This section finds the uniaxial strain along z at which MgSe (rock salt) has a volume per atom of 19.90 Å³, within 0.03 Å³. The runs use LDA in the unnamed code. The available runs are limited to 0, +0.5, +1.5 and +3 %.

The first run, at 0 %, gives 19.59 Å³. So far the value is too low. It is known that stretching a crystal usually gives it more volume. The search therefore moves to +0.5 %, which gives 19.69 Å³. By a linear estimate from the last two runs, the target lies at about +1.55 %. The next run is at +1.5 %, the closest setting. It gives 19.88 Å³. With this, the target is reached. Three runs were needed in total.